### Setting the density of TiTe (WC type) by means of share of Ti replaced by Hf

At which share of Ti replaced by Hf does the density of TiTe (WC type) come to 10.39 g/cm³, within 0.10 g/cm³? The search answers this with PET-OMat-S calculations in UPET 0.3.1. Calculations are available only at 0, 33.3, 50, 83.3 and 100 %.

The starting point is 0 %. There the value is 6.80 g/cm³.

The first run used an extreme setting. Its value was too low. Only settings on one side remain. The next run uses 50 %. It gives 8.83 g/cm³.

A linear estimate gives about 88 %. The run is made at 83.3 %, as close as the settings allow. The result is 10.14 g/cm³.

The value moved toward the target but did not reach it. A run further on, at 100 %, gives 10.76 g/cm³.

83.3 % and 100 % are neighbouring settings. The target of 10.39 g/cm³ lies between their results. Neither result is within the tolerance. The closer one is 83.3 %, with 10.14 g/cm³. A straight line between the two results reaches the target at about 90 %.